### Crystals that contain vanadium: selection by density

Using r2SCAN in VASP 6.6.1, the density is calculated for candidates from a set of 9 crystals that contain vanadium, one after another, until one reaches 5.89 g/cm³ within 0.20 g/cm³. The mean atomic mass of each candidate is already known and is listed in the table below.

<table>
<tr><th>candidate</th><th>mean atomic mass (u)</th></tr>
<tr><td>VWSi4 (Cmmm)</td><td>57.85</td></tr>
<tr><td>NbVMo2Se8 (P2/m)</td><td>80.63</td></tr>
<tr><td>LiVPO5 (Aem2)</td><td>21.11</td></tr>
<tr><td>Ta5VN6 (P-6)</td><td>86.64</td></tr>
<tr><td>VFeO4 (Cmcm)</td><td>28.46</td></tr>
<tr><td>Ti3V2Ge3 (P6_3/mcm)</td><td>57.92</td></tr>
<tr><td>VMn3 (Cu3Au type)</td><td>53.94</td></tr>
<tr><td>VAg2PbO4 (P-6m2)</td><td>67.23</td></tr>
<tr><td>HfTiV2Se8 (Cmm2)</td><td>80.00</td></tr>
</table>

In earlier results for crystals that contain vanadium, those with a higher mean atomic mass mostly had a higher density. The search relies on this trend when choosing candidates.

The calculation for NbVMo2Se8, the first candidate, gives 6.64 g/cm³. The value exceeds the target. The next choice is HfTiV2Se8, which has a lower mean atomic mass of 80.00 u, and the calculation gives 5.82 g/cm³. That result is within the tolerance, so this is the crystal that was sought.